# How to tune the band gap of Al2GaIn4P7 (R3m) through the pressure

For Al2GaIn4P7 (R3m), we want to find the pressure at which the band gap comes to 0.92 eV, within 0.01 eV. We answer this with calculations using PBEsol in VASP 6.6.1. We cannot choose any setting we like here. The only ones we can run are 0, 0.5, 1 and 2 GPa.

To start, we run the calculation at 0 GPa. It gives 0.83 eV. With 1 GPa, the next run gives 0.88 eV. We chose this setting because the first run, made at one end of the range, gave a value that was too low, which leaves only the settings on one side.

The last two runs define a straight line, and that line reaches the target near 1.80 GPa. The closest setting on offer is 2 GPa. It gives 0.92 eV. We have reached 0.92 eV within the tolerance, and the search ends here.